### Candidate search for a specified minimum direct gap among crystals that contain oxygen

Calculations with PBEsol+D3 in SIESTA 5.4.2 were run on one candidate at a time to find which of 10 crystals that contain oxygen had a minimum direct gap of 1.651 eV, within 0.100 eV.

Each candidate is listed below with its mean atomic mass, which was known before the search.

| candidate | structure | mean atomic mass (u) |
|---|---|---|
| KAlO2 | Fd-3m | 24.52 |
| NaHO | R3m | 13.33 |
| SrSiO3 | cubic perovskite | 32.74 |
| Mg3Zn5O8 | Pm | 32.99 |
| K3AuO | Pm-3m | 66.05 |
| MgZnO2 | P3m1 | 30.42 |
| BPO4 | I-4 | 17.63 |
| Na2Li2I2O | I4/mmm | 47.09 |
| K2CaC2O6 | R-3m | 21.66 |
| LaAuO2 | R-3m | 91.97 |

For crystals that contain oxygen, earlier results indicated that minimum direct gap mostly fell as mean atomic mass rose, with a higher mean atomic mass giving a smaller minimum direct gap. Candidates were chosen accordingly.

The first calculation, for KAlO2, gave 2.972 eV.

Since the last result exceeded the target, Mg3Zn5O8 was tried next, as its mean atomic mass of 32.99 u was higher. It gave 1.682 eV.

Its result lay close enough to the target of 1.651 eV, so this was the crystal that was looked for.